The task is to find the biaxial strain in the (001) plane at which the mean nearest-neighbour distance of MgZn5O6 (Cm) reaches 1.955 Å, within 0.001 Å. Rigid-ion Morse calculations in LAMMPS provide the answer. We can run calculations only at -2.25, -1.5, -0.75 and 0 %.

At 0 %, the first run yields 1.963 Å. The current result is too high, and stretching a crystal usually moves its atoms apart. The search therefore tries -0.75 % next and obtains 1.959 Å. The linear estimate from the last two runs puts the target near -1.50 %. We run the closest setting, -1.5 %, and get 1.955 Å. This lies within the tolerance around the target of 1.955 Å, so the search stops after three runs.

The table below lists every run described above, in the order we made them.

| strain (%) | mean nearest-neighbour distance (Å) |
|---|---|
| 0 | 1.963 |
| -0.75 | 1.959 |
| -1.5 | 1.955 |